Target: a mean nearest-neighbour distance of 2.04 Å, within 0.03 Å, among 14 crystals of three elements. Each candidate is calculated in turn with r2SCAN+rVV10 in the unnamed plane-wave code.

Known in advance for all candidates is the mean atomic mass, given in the following table.

\begin{tabular}{lrr}
\hline
candidate & structure & mean atomic mass (u) \\
\hline
Ga3AsN2 & Cmc2\_1 & 52 \\
PbZrO3 & P4mm & 69 \\
PtWSe4 & P3m1 & 116 \\
ScZn3C2 & P6/mmm & 44 \\
SrCu2O2 & I4\_1/amd & 49 \\
YNbO4 & P2\_1 & 41 \\
Y2SeO2 & I4/mmm & 58 \\
LiInS2 & I-42d & 46 \\
GaCu6Sn & P-6m2 & 71 \\
AlB2As3 & P3m1 & 46 \\
SrSeO3 & P2\_1/m & 43 \\
TaAlFe2 & Heusler & 80 \\
NiPdSi2 & Pmn2\_1 & 55 \\
InBO3 & R-3c & 35 \\
\hline
\end{tabular}

Previous results for crystals of three elements indicate that a higher mean atomic mass mostly comes with a larger mean nearest-neighbour distance. Candidates were chosen with this in mind.

1. NiPdSi2 is calculated first. Its mean nearest-neighbour distance comes out as 2.33 Å.
2. Since the last value exceeds the target, a candidate with a lower mean atomic mass is chosen. InBO3 (35 u) gives 1.53 Å.
3. A linear estimate from the last two results places the target near a mean atomic mass of 48 u. The closest remaining candidate, SrCu2O2 at 49 u, gives 1.95 Å.
4. The last two results, joined by a straight line, point to a mean atomic mass of about 52 u. Nearest among those left is Ga3AsN2 (52 u), which gives 2.04 Å.

The target of 2.04 Å is met by this crystal. The search is complete after four runs.